### Finding the biaxial strain in the (001) plane that gives NiGe2 (Cmce) a chosen in-plane stress

We seek the biaxial strain in the (001) plane at which NiGe2 (Cmce) has an in-plane stress of 1.7 GPa, within 0.5 GPa. The calculations use vdW-DF-cx in SIESTA 5.4.2. The search is limited to the settings -2, -1, +1 and +2 %.

A run at -1 % comes first. It returns -2.7 GPa. The value so far is too low. We know that more stretching needs more tensile stress. The next setting is therefore +2 %. It gives 4.3 GPa.

Draw a straight line through the last two points. It meets the target near +0.9 %. At +1 %, the closest setting, we get 1.8 GPa. The target of 1.7 GPa is met within the tolerance. The search stops here.